**A search among films that contain zirconium for a given minimum direct gap**

The task is to identify, among 10 films that contain zirconium, one with a minimum direct gap of 1.94 eV within 0.09 eV. Calculations with PBE in VASP are carried out for one candidate at a time.

The table below records the mean nearest-neighbour distance of the candidates, taken from earlier calculations.

| candidate | crystal structure | film | mean nearest-neighbour distance (Å) |
|---|---|---|---|
| Zr2WO6(010) | – | 8 Å, W at the surface | 1.97 |
| ZrTiS4(010) | P2_1/m | 5.6 Å | 2.35 |
| ZrHfTi2O8(010) | Imm2 | 10.1 Å | 1.92 |
| ZrSeS(110) | Imma | 10.7 Å | 2.53 |
| Zr2Hf3O10(001) | – | 8 Å, Zr at the surface | 2.02 |
| ZrSnSe4(110) | Imma | 10.9 Å | 2.61 |
| ZrSO(100) | P4/nmm | 5.4 Å | 2.29 |
| CaZrCu2Sn2(11-20) | R3m | 4.5 Å | 2.64 |
| ZrSiO4(001) | I4_1/a | 8.0 Å | 1.74 |
| Zr3Sn2O10(100) | – | 9 Å, Sn at the surface | 2.09 |

The choice among the candidates draws on earlier results for films that contain zirconium, in which those with a larger mean nearest-neighbour distance mostly have a smaller minimum direct gap. The first candidate is ZrSeS(110), whose minimum direct gap comes out as 0.63 eV. The result lies below the target. Accordingly, Zr3Sn2O10(100) was selected, whose mean nearest-neighbour distance of 2.09 Å is smaller. Its calculation yielded 0.83 eV. The last result is too low, so a crystal with a smaller mean nearest-neighbour distance was taken next: ZrHfTi2O8(010), with a mean nearest-neighbour distance of 1.92 Å. It gave 1.76 eV. Because the result is too low, a candidate with a smaller mean nearest-neighbour distance followed, namely ZrSiO4(001) with 1.74 Å. The calculated value is 4.09 eV. The search now ends without a result. According to the results so far and the rule that directed the search, a mean nearest-neighbour distance between 1.74 Å and 1.92 Å would be needed. None of the candidates not yet tried has a value in that range. The closest result belongs to ZrHfTi2O8(010), with 1.76 eV.